Locating a specified linear thermal expansion coefficient at 300 K among crystals that contain tin

Among 9 crystals that contain tin, the search looks for one with a linear thermal expansion coefficient at 300 K of 22.14 ×10⁻⁶/K, within 0.80 ×10⁻⁶/K. Each candidate is calculated separately with PET-OMAD-S in UPET. The table below collects the shear modulus of all candidates, as obtained in earlier calculations.

| candidate | structure | shear modulus (GPa) |
|---|---|---|
| Au2Sn | I4/mmm | 16.2 |
| Sn3Te2S | P-3m1 | 23.1 |
| Si3Sn | Fmm2 | 29.7 |
| IrSn2 | fluorite | 34.8 |
| CdSnAs2 | I-42d | 24.6 |
| Mg8Si3Sn | Pm-3m | 35.6 |
| ZnSnP2 | I-42d | 35.9 |
| Si2Sn | P3m1 | 32.9 |
| Li2AgSn | F-43m | 22.2 |

Earlier results for crystals that contain tin show that those with a higher shear modulus mostly have a smaller linear thermal expansion coefficient at 300 K. The search uses this to choose the next candidate.

The search starts with Si3Sn, which gives 3.61 ×10⁻⁶/K.

Too low. The next candidate, Au2Sn, has a lower shear modulus of 16.2 GPa and gives 22.37 ×10⁻⁶/K.

The value meets the target 22.14 ×10⁻⁶/K within the tolerance, so this crystal is the result of the search.